We have 12 crystals that contain sulfur. We look for one with a band gap of 1.11 eV, within 0.10 eV. Each candidate is calculated separately with PBE, using PySCF. The structures used here come from an earlier relaxation with PBEsol.

The mean atomic mass of each candidate is already known. It is listed below.

| candidate | structure | mean atomic mass (u) |
|---|---|---|
| Zn2SeS | P3m1 | 60.45 |
| Eu4Se3S | Pm-3m | 109.60 |
| NaS | P6_3/mmc | 27.52 |
| Cd3SeS2 | P3m1 | 80.05 |
| Sr4S3O | Pm-3m | 57.83 |
| SrS | rock salt | 59.84 |
| SnSeS | Cm | 76.58 |
| CdS | zinc blende | 72.23 |
| Sr4SO3 | Pm-3m | 53.82 |
| Hg2SeS | P-4m2 | 128.05 |
| Sn2TeS | R-3m | 99.27 |
| LiS | P6_3/mmc | 19.50 |

Earlier results for crystals that contain sulfur show that those with a higher mean atomic mass mostly have a smaller band gap. We use this to choose the next candidate.

Start with Sn2TeS. Its band gap is 0.00 eV. This is too low. So we pick a crystal with a lower mean atomic mass: Zn2SeS, with 60.45 u. It gives 1.58 eV. A straight line through the last two results puts the target at a mean atomic mass of about 72.00 u. Of the crystals left, CdS comes nearest, with 72.23 u. It gives 1.14 eV. This crystal is the one we were looking for.